Screening of crystals that contain chlorine for a target mean nearest-neighbour distance

Among 13 crystals that contain chlorine, the aim was to find one with a mean nearest-neighbour distance of 2.30 Å within 0.03 Å. The mean nearest-neighbour distance was calculated for one candidate at a time with PET-OMat-S+D3(BJ) in UPET.

Known values of the mean atomic mass for all candidates were as follows.

```
candidate            mean atomic mass (u)
CsNaPb2Cl6 (P4/mmm)                 78.30
CdHgBr2Cl2 (P2_1/m)                 90.62
Cd3Br4Cl2 (P-1)                     80.86
BiTeCl (P6_3mc)                    124.01
Nb2Br5Cl3 (Cm)                      69.17
NiH12C12N2Cl4 (P-1)                 12.41
LiAlCl4 (P-4m2)                     29.29
Bi4SeS3Cl4 (Pm)                     96.07
CaCl2 (Pnnm)                        36.99
NbI2Cl2 (Immm)                      83.52
CsRbIn2BrCl5 (Imm2)                 70.52
ZnCdCl4 (P2/m)                      53.27
Bi4Se3SCl4 (Pm)                    103.89
```

Earlier results for crystals that contain chlorine had shown a tendency for those with a higher mean atomic mass to have a larger mean nearest-neighbour distance as well, and the search made use of this.

The first candidate was ZnCdCl4, for which the mean nearest-neighbour distance came out as 2.51 Å. The value was above the target. A crystal with a lower mean atomic mass, CaCl2 at 36.99 u, was calculated next and yielded 2.73 Å. The rule of thumb failed for CaCl2, whose result lay further from the target. The mean atomic mass alone was therefore not decisive, and the search went on. Since the value exceeded the target, the next candidate had a lower mean atomic mass. This was NiH12C12N2Cl4 (12.41 u), which gave 1.28 Å. A linear estimate from the two most recent results put the target near a mean atomic mass of 29.70 u. The closest remaining candidate was LiAlCl4, with 29.29 u, which yielded 2.32 Å. With this result, the crystal that was looked for had been found.